At which biaxial strain in the (0001) plane the mean nearest-neighbour distance of Ga8Se7S (P3m1) reaches 2.4412 Å, within 0.0007 Å, is determined below by a series of PBE+D3(BJ) calculations in VASP 6.6.1. The available runs are restricted to the settings -1, -0.5, 0, +0.5 and +1 %.

At 0 %, the first run yields 2.4484 Å.

It is known that stretching a crystal usually moves its atoms apart. With the present value too high, the appropriate next setting is -1 %, and it gives 2.4416 Å.

The value is within the tolerance of the target, so the search stops here, after two runs in total.